For SrCaZr2O6 (P4/mmm), I searched for the pressure that gives a lattice parameter a of 4.05 Å within 0.01 Å, using calculations with rigid-ion Morse in LAMMPS. Runs were possible only at 0, 5, 10, 15 and 20 GPa, so I had to choose from these values.

My first run, at 0 GPa, gave 4.14 Å. Because pressure usually shortens the lattice parameters, and my value was too high, I tried 10 GPa next and obtained 4.08 Å. The straight line through the two most recent points meets the target at about 15.0 GPa, so I chose 15 GPa as the nearest possible setting. This gave 4.05 Å. The result is within the tolerance, which ended the search after three runs.